At which biaxial strain in the (001) plane does the strain normal to the plane of Y2C3N6 (C2/m) reach 0.71 %, within 0.09 %? We answer this with PBEsol calculations in the unnamed code. The choice is limited to -2.4, -1.2, +1.2 and +2.4 %, the only settings at which runs can be made.

We start at -2.4 % and get 0.93 %. The value is too high. Since a crystal that is stretched in a plane usually gets thinner across it, the next setting to try is -1.2 %, which gives 0.46 %. The target of 0.71 % lies between the results for -2.4 % and -1.2 %, yet both miss the tolerance. We therefore report -2.4 %, the closer one, with 0.93 %. Drawing a line between the two results, we would reach the target near -1.8 %.